# Finding a crystal with a set maximum zone-centre phonon frequency without LO shift among crystals of space group P2_13

The task was to find, among 13 crystals of space group P2_13, one whose maximum zone-centre phonon frequency without LO shift was 421.4 cm⁻¹ within 10.0 cm⁻¹. Candidates were calculated one at a time with PET-MAD-S 1.6 in UPET.

Values of volume per atom for all candidates were already available from earlier calculations:

| candidate | volume per atom (Å³) |
|---|---|
| PdSi | 14.151 |
| CoGe | 11.921 |
| FeSi | 10.711 |
| NiSi | 11.169 |
| PtSi | 14.945 |
| SnSO | 15.659 |
| PtSbAs | 20.616 |
| BaPtPb | 32.442 |
| IrSi | 13.336 |
| OsSi | 13.439 |
| OsPb | 18.940 |
| RuSi | 13.117 |
| AlCo | 11.780 |

For crystals of space group P2_13, a larger volume per atom had mostly come with a lower maximum zone-centre phonon frequency without LO shift in earlier results, so the search followed that trend.

The search began with RuSi, at 402.9 cm⁻¹.

Since the result was too low, we chose AlCo, with a smaller volume per atom of 11.780 Å³. It gave 422.1 cm⁻¹.

With this result the crystal was identified, and the search was complete.